## Searching crystals that contain bismuth for a target minimum direct gap

Which of 14 crystals that contain bismuth has a minimum direct gap of 1.8 eV, within 0.1 eV? We calculated the minimum direct gap with rSCAN in GPAW 26.7.0, one candidate at a time. The structures used here had been relaxed with r2SCAN. The table lists the mean atomic mass of each candidate, which was already known.

| candidate | mean atomic mass (u) |
|---|---|
| NaTi2BiO6 (P4mm) | 42.4 |
| LaAl2BiO6 (P4/mmm) | 49.8 |
| Al3BiSbAs (P3m1) | 81.1 |
| NaBiF4 (R-3m) | 51.3 |
| SrBi2O6 (P-31m) | 66.8 |
| KBiTe2 (R-3m) | 125.8 |
| K3BiCl6 (Fm-3m) | 53.9 |
| NbPb2BiO6 (Amm2) | 81.2 |
| WBi2O6 (Cmce) | 77.5 |
| CsBiTe2 (R-3m) | 149.3 |
| AlBiO3 (R3c) | 56.8 |
| ScAl2BiO6 (P4/mmm) | 40.4 |
| Cs2LiBiCl6 (Fm-3m) | 69.4 |
| LuAl2BiO6 (P4/mmm) | 53.4 |

The choice of candidates followed a trend from earlier results for crystals that contain bismuth. In these, the minimum direct gap mostly falls as the mean atomic mass rises.

AlBiO3 was calculated first. It gives 3.4 eV.

To lower the result, we chose NbPb2BiO6, whose mean atomic mass is higher (81.2 u). This gives 2.1 eV.

The result exceeds the target. KBiTe2, with its higher mean atomic mass of 125.8 u, gives 1.6 eV.

The search ends here with no result. The mean atomic mass sought lies between 81.2 u and 125.8 u, as follows from the computed values and the search rule. None of the uncomputed candidates falls in this window. The closest result remains that of KBiTe2, at 1.6 eV, against a target of 1.8 eV.